### Search among crystals of three elements for a target Debye temperature

The target is a Debye temperature of 207.16 K, within 20.00 K. The candidates are 10 crystals of three elements. Each run uses PBE in VASP on one candidate.

The mean nearest-neighbour distance of each candidate is known from earlier calculations. The table lists these values.

\begin{tabular}{lr}
\hline
candidate & mean nearest-neighbour distance (Å) \\
\hline
ZrSiSe (P4/nmm) & 2.69 \\
Zr2CN (P4/mmm) & 2.32 \\
NbNiSi (half-Heusler) & 2.45 \\
TaNiO4 (Cmmm) & 1.96 \\
TiAlIr2 (P4/mmm) & 2.68 \\
VNiSi (half-Heusler) & 2.37 \\
In4Sb3P (Pmm2) & 2.73 \\
ZrHfN2 (P4/mmm) & 2.28 \\
AlGa3O6 (R3) & 1.93 \\
RbPbI3 (cubic perovskite) & 3.46 \\
\hline
\end{tabular}

Among crystals of three elements, a larger mean nearest-neighbour distance mostly goes with a lower Debye temperature. The search uses this to pick candidates.

TiAlIr2 is calculated first. It gives 388.24 K.

This is above the target. The next crystal is In4Sb3P, whose mean nearest-neighbour distance of 2.73 Å is larger. It gives 205.79 K.

This value is close enough to the target. No further crystal is checked.